This entry determines, by Stillinger-Weber calculations in LAMMPS, the biaxial strain in the (0001) plane at which CdHgSeS (P3m1) attains a volume per atom of 26.45 Å³ within 0.05 Å³. Only the settings -1, 0, +1 and +2 % are open to calculation.

I start at -1 % and obtain 26.08 Å³.

Because stretching a crystal usually gives it more volume, a value that is too low tells me which side to search. I choose 0 % and obtain 26.43 Å³.

The result falls inside the tolerance, and I stop the search at this point.